Problem: determine the biaxial strain in the (111) plane that gives K2NaAlF6 (Fm-3m) a band gap of 6.91 eV ± 0.01 eV. Method: PBE, as run in VASP. Runs can be carried out at -0.75, 0, +0.75 and +1.5 %, and at no other setting.

The first run, at +0.75 %, gives 6.78 eV. This is too low. One run does not show which direction to take, so a second run is made at 0 %, giving 6.85 eV. The last two results, joined by a straight line, meet the target at about -0.64 %. At -0.75 %, the available setting closest to this, the result is 6.91 eV. This agrees with the target of 6.91 eV to within the tolerance, which ends the search after three runs.